The goal is an effective electron mass of 0.132 mₑ, within 0.020 mₑ, among 13 crystals of space group Pmmm. Each candidate is calculated in turn, using PBE in VASP. For each candidate, the band gap from earlier calculations is as follows.

| candidate | band gap (eV) |
|---|---|
| Cs3NaH4 | 1.674 |
| Hf4Ti2SiGeO16 | 1.492 |
| TiGeO4 | 1.298 |
| SrMgHfTiO6 | 2.016 |
| Rb3NaH4 | 2.389 |
| BaSrZrTiO6 | 2.259 |
| Cs2Pb2I3Br3 | 1.448 |
| Rb2Sr2I3Cl3 | 3.559 |
| K3NaH4 | 2.850 |
| BaSrHfTiO6 | 2.300 |
| Sc4GaInN6 | 1.002 |
| ScAlIn2N4 | 0.808 |
| ZrHfGe2O8 | 0.947 |

Guiding the search is a trend seen earlier in crystals of space group Pmmm, whose members with a larger band gap mostly show a larger effective electron mass.

First up is BaSrZrTiO6: 0.639 mₑ. Too high. Moving to a smaller band gap, we try ScAlIn2N4 (0.808 eV) and get 0.137 mₑ. The search is therefore over: this crystal meets 0.132 mₑ.